Screening bismuth-doped crystals for a target change in volume per atom

A change in volume per atom of 6.41 %, with a tolerance of 0.10 %, is to be found among 9 bismuth-doped crystals. Each candidate is calculated separately with SevenNet-l3i5+D3(BJ) in SevenNet 0.13.0. The following table lists the previously calculated distance to the site's neighbours of each candidate.

| candidate | crystal structure | defect | mean distance to neighbours (Å) |
|---|---|---|---|
| CaAl2O4 | P2_1/m | Bi-doped, cell of 28 atoms | 2.618 |
| Mo4Te4Se3S | P3m1 | Bi-doped, cell of 36 atoms | 2.887 |
| ZrGe3O8 | Immm | Bi-doped, cell of 24 atoms | 2.167 |
| CrSiTe3 | R-3 | Bi-doped, cell of 30 atoms | 2.957 |
| Cu2HgSiSe4 | I-4 | Bi-doped, cell of 32 atoms | 2.742 |
| MoSnS4 | P-6m2 | Bi-doped, cell of 24 atoms | 2.644 |
| BaCrO2 | P4/mmm | Bi-doped, cell of 32 atoms | 2.278 |
| Mo4Te3Se5 | P3m1 | Bi-doped, cell of 36 atoms | 2.822 |
| Sn2Sb2Te5 | Cm | Bi-doped, cell of 36 atoms | 3.200 |

Among bismuth-doped crystals, change in volume per atom mostly falls as distance to the site's neighbours rises according to earlier results. This trend was used to pick the next candidate. Starting with Bi-doped Mo4Te3Se5, a value of 0.39 % is found. This is too low, so a crystal with a smaller distance to the site's neighbours is taken next: Bi-doped BaCrO2, with a distance to the site's neighbours of 2.278 Å. It gives 3.03 %. The value is too low. A candidate with a smaller distance to the site's neighbours, Bi-doped ZrGe3O8 at 2.167 Å, was calculated next and yields 6.43 %. This crystal meets the tolerance and is the one that was looked for.